**Picking out one of the crystals of four elements by its band gap**

The goal is a band gap of 1.812 eV, with a tolerance of 0.100 eV, among 11 crystals of four elements. We work through them one by one with PW91 calculations in SIESTA 5.4.2. Just so it's clear, the relaxation of the structures was done earlier, with PBEsol. Here's the mean atomic mass of each candidate, known before we start.

| candidate | mean atomic mass (u) |
|---|---|
| Mn2Cu2BiAs (P4mm) | 86.81 |
| Y2V2S3O3 (P-4m2) | 42.39 |
| BaHfFe2O6 (P4/mmm) | 52.35 |
| Sr2ZrTiO6 (P4/mmm) | 41.03 |
| Ba2TiPbO6 (Amm2) | 62.57 |
| Sr2ZrHfO6 (Amm2) | 54.09 |
| Sc2TiSiO7 (Cm) | 25.26 |
| Cd5TeSe2S2 (R-3m) | 91.17 |
| SnPbSeS (P4/mmm) | 109.24 |
| BaZrAl2O6 (P4/mmm) | 37.85 |
| Cs2LiInCl4 (P4mm) | 66.17 |

For crystals of four elements, the mean atomic mass and the band gap have mostly moved in opposite directions in earlier results: a higher mean atomic mass, a smaller band gap. That tells us where to look next.

1. First we calculate BaHfFe2O6. The result is 0.000 eV.
2. The value is below the target, so we move to Sc2TiSiO7, with its lower mean atomic mass of 25.26 u. It gives 4.122 eV.
3. If we draw a straight line through the last two points, the target sits at a mean atomic mass near 40.44 u. The closest remaining candidate is Sr2ZrTiO6, at 41.03 u, which gives 1.833 eV.

This result falls within the tolerance, which makes this crystal the one being looked for.